Goal for MgGaInO4 (R3m): find the biaxial strain in the (0001) plane at which its strain normal to the plane reaches 0.753 %, within 0.100 %. We calculate this with optB88-vdW in CP2K 2026.2. The available settings are limited to -1.6, -0.8, +0.8 and +1.6 %, and the answer must be sought among these.

The first run, at -1.6 %, gives 1.482 %.

With the value too high and knowing that a crystal that is stretched in a plane usually gets thinner across it, we step over to +0.8 %. That run gives -0.714 %.

The linear estimate says about -0.80 %. We ran the nearest available setting, -0.8 %, and got 0.750 %.

This falls within the tolerance of the target, and the search ends after three runs.